Using PBE in SIESTA, I searched for the biaxial strain in the (001) plane at which TaNi3Si3Ge (Pm) has a volume per atom of 13.92 Å³, within 0.01 Å³. Keep in mind that calculations could only be done for -0.75, 0, +0.75 and +1.5 %.

I began at +0.75 % and got 13.82 Å³. So far the result is too low, and stretching a crystal usually gives it more volume. That points to +1.5 %, and running it gave 13.92 Å³. That is within tolerance of the target, so the search stops here.